We want the biaxial strain in the (001) plane at which Al3NiRu2 (Cmmm) has a volume per atom of 13.384 Å³. A deviation of up to 0.020 Å³ is acceptable. The calculations use SevenNet-l3i5 in SevenNet. Runs are possible only at the settings -1.5, -0.75, 0, +0.75 and +1.5 %.

Start with a run at 0 %. This gives 13.210 Å³. The value so far is too low. We know that stretching a crystal usually gives it more volume. This tells us which side to search. The next setting is +1.5 %, and it gives 13.393 Å³. That is close enough to 13.384 Å³. No further run is needed. A finer estimate by interpolation puts exactly 13.384 Å³ at about +1.426 %.